**Biaxial strain in its plane and the band gap of SnSb2Te4 (single layer)**

The target is a band gap of 0.428 eV for SnSb2Te4 (single layer), within 0.008 eV. To find the biaxial strain in its plane that gives it, runs with PBEsol in GPAW were made. Runs are restricted to -1, 0, +1 and +2 %, and no intermediate settings can be computed.

The search begins at 0 %, which gives 0.555 eV. Too high so far. A single run cannot show the direction, so the next run is at −1 %, which gives 0.582 eV. Turning the other way, to +1 %, yields 0.517 eV. Moving further in the same direction, to +2 %, yields 0.425 eV. Since the result falls within the tolerance of the target, the search ends.